## Searching crystals that contain beryllium for a set elastic constant C13

Among 13 crystals that contain beryllium, the aim was an elastic constant C13 of 92.9 GPa to within 2.0 GPa. Each candidate was calculated in turn with MACE-MPA-0+D3(BJ) in MACE. From earlier calculations, the candidates had the following values of volume per atom:

```
candidate           volume per atom (Å³)
Be2SiGeP4 (I-4)                     16.6
Be2SiGeAs4 (I-4)                    19.1
BeCdSeS (P3m1)                      21.0
BeSnAs2 (R3m)                       22.1
ZnBe3Se3S (R3m)                     17.7
Be3Cd3Se5S (P3m1)                   21.8
MgBeHg2S4 (P3m1)                    22.0
Zn2Be3Cd2Se7 (R3m)                  21.7
Zn3Be2Se2S3 (R3m)                   18.6
ZnBe3Te3S (R3m)                     21.4
Zn2Be3Cd2Te7 (R3m)                  27.3
Mg3BeO4 (P3m1)                      10.8
Zn3Be2HgS6 (P3m1)                   18.6
```

In earlier results for crystals that contain beryllium, the elastic constant C13 was mostly lower when the volume per atom was larger. The candidates were chosen with this in mind.

The search began with ZnBe3Se3S, at 48.8 GPa. Too low: the next choice was Mg3BeO4, whose volume per atom was smaller at 10.8 Å³. The result was 92.8 GPa. This was the crystal the search had been looking for, found after two runs.